We sought the crystal among 11 crystals of two elements whose mean nearest-neighbour distance is 2.433 Å, within 0.020 Å. The mean nearest-neighbour distance was calculated for one candidate at a time with r2SCAN+D3(BJ)-ATM in the unnamed code. The candidates and their known mean atomic mass are listed below.

| candidate | structure | mean atomic mass (u) |
|---|---|---|
| CdS | wurtzite | 72 |
| AlP | zinc blende | 29 |
| TiSi | Pnma | 38 |
| BeTe | zinc blende | 68 |
| TiS2 | I4_1/amd | 37 |
| TiSe2 | I4_1/amd | 69 |
| MoP | WC type | 63 |
| AgPd | R-3m | 107 |
| SnO2 | P3_221 | 50 |
| SiO2 | P3_221 | 20 |
| GeC | P6_3mc | 42 |

Earlier results for crystals of two elements show that those with a higher mean atomic mass mostly have a larger mean nearest-neighbour distance. This trend guides the choice of candidates. The first candidate was TiS2, with a mean nearest-neighbour distance of 2.383 Å. To raise the result, the next candidate needed a higher mean atomic mass. GeC, with 42 u, gave 1.971 Å. The value for GeC moved away from the target, which the rule of thumb did not predict. Other factors besides the mean atomic mass are involved. Since the value was below the target, we chose a crystal with a higher mean atomic mass. The choice was CdS, at 72 u, which gave 2.534 Å. A linear estimate from the last two results places the target near a mean atomic mass of 67 u. The closest remaining candidate is BeTe (68 u), which gave 2.438 Å. It is therefore the crystal that was looked for. The search required four runs.